Our candidates are 15 crystals of space group Fmm2. The goal is a Young's modulus of 45.4 GPa, within 5.0 GPa. Each calculation uses SevenNet-0 in SevenNet 0.13.0 and covers one crystal. The table below lists the volume per atom for every candidate, taken from earlier calculations.

\begin{tabular}{lr}
\hline
candidate & volume per atom (Å³) \\
\hline
Ga2In2AsN3 & 16.744 \\
Co5Cu3 & 11.365 \\
V5W3Ge & 14.402 \\
Ti3Co2Mo & 14.469 \\
CdAg2GeSe2S2 & 25.556 \\
GaIn3As2P2 & 26.267 \\
Be6BiAsP2 & 15.048 \\
Mg6BiSbAs2 & 27.208 \\
CrW3C2N2 & 10.095 \\
La3Fe4Os4B6 & 13.324 \\
NiIr3Si2Ge2 & 14.290 \\
CdRh2Ge3 & 16.995 \\
MgAg2GeSe2S2 & 24.853 \\
CuAg6Pd5Sn4 & 17.574 \\
ZnAg2GeSe2S2 & 23.938 \\
\hline
\end{tabular}

Among crystals of space group Fmm2, a larger volume per atom mostly goes with a lower Young's modulus, according to earlier results. That helps us pick the next candidate.

Our first calculation is for Be6BiAsP2. It gives 68.2 GPa. That is too high. So next we pick a crystal with a larger volume per atom: CuAg6Pd5Sn4, at 17.574 Å³. It gives 44.7 GPa. This is the crystal we were looking for.